### The biaxial strain in the (001) plane at which GeSnO2 (P4/nmm) attains a specified mean nearest-neighbour distance

At which biaxial strain in the (001) plane does the mean nearest-neighbour distance of GeSnO2 (P4/nmm) reach 2.1814 Å, within 0.0030 Å? This is determined here through rev-vdW-DF2 calculations in VASP 6.6.1. Calculations are available only at the following settings: -3, -1.5, 0, +1.5 and +3 %.

The run at 0 % returns 2.1646 Å.

At this stage the result is too low. It is known that stretching a crystal usually moves its atoms apart. The search therefore moves to +1.5 %, where the value is 2.1795 Å. This meets the target within the tolerance. The search concludes after two runs.